## Finding the pressure that gives CO2 (Cmce) a chosen exciton binding energy

For CO2 (Cmce), we search for the pressure that brings the exciton binding energy to 4.730 eV, accepting any result within 0.009 eV. All runs use HSE06+BSE in VASP. Before these calculations, all structures were relaxed with a different method, HSE06+D3. Runs are available at 0, 0.5, 1 and 2 GPa and at no other settings.

The search opens with a run at 0 GPa, which gives 4.877 eV. With the first run at a limit of the range and its value too high, the remaining choices all lie on one side. The run at 1 GPa yields 4.729 eV. The result is close enough to the target of 4.730 eV, and no further runs are needed. By interpolation, the setting for exactly 4.730 eV lies at about 0.993 GPa.